## Search for a target formation energy among crystals that contain yttrium

This section searches 10 crystals that contain yttrium for a formation energy of −0.9336 eV/atom, with a tolerance of 0.0700 eV/atom. The formation energy of each candidate is computed in turn with the unnamed plane-wave code at the HSE06 level. Earlier calculations provide the mean nearest-neighbour distance for all candidates, as listed below.

| candidate | mean nearest-neighbour distance (Å) |
|---|---|
| YScAg2S4 (Cmm2) | 2.592 |
| Y3MgO (Pm-3m) | 2.616 |
| Y3InO (Pm-3m) | 2.580 |
| Y3Mg2Sn (P-3m1) | 3.175 |
| Y3GaO (Pm-3m) | 2.536 |
| Y2ScCu3O6 (C2/m) | 1.924 |
| Y3ZnN (Pm-3m) | 2.584 |
| Y3AlO (Pm-3m) | 2.552 |
| YCuTe2 (I-42d) | 2.732 |
| YNbO4 (I4_1/a) | 1.941 |

Earlier results for crystals that contain yttrium show that those with a larger mean nearest-neighbour distance mostly have a higher formation energy. This was used to guide the choice.

Y2ScCu3O6 is calculated first. Its formation energy is −2.5323 eV/atom. The result is too low, so a crystal with a larger mean nearest-neighbour distance is chosen next: YScAg2S4, with 2.592 Å. It gives −1.4537 eV/atom. The value is below the target, and YCuTe2, with a larger mean nearest-neighbour distance of 2.732 Å, is tried next. It gives −0.9217 eV/atom. The result matches the target of −0.9336 eV/atom, so this is the crystal sought. The search took three runs.